For Ni3Si (Cu3Au type), the aim is to find the biaxial strain in the (110) plane at which the strain normal to the plane becomes -1.448 %, within 0.100 %. This was done with AM05, using SIESTA 5.4.2. I should say that runs are possible at -2, -1, +1 and +2 % and at nothing in between.

The first setting tried was -1 %, and it gave 0.674 %. Up to now the value is too high. It is known that a crystal that is stretched in a plane usually gets thinner across it. Following that, the search moves on to +1 %, where the result is -0.755 %.

The linear estimate from the two latest runs is about +2.0 %. At +2 %, the nearest setting available, the result was -1.383 %. This result is close enough to -1.448 %, so no further runs are needed. The search took three runs in total.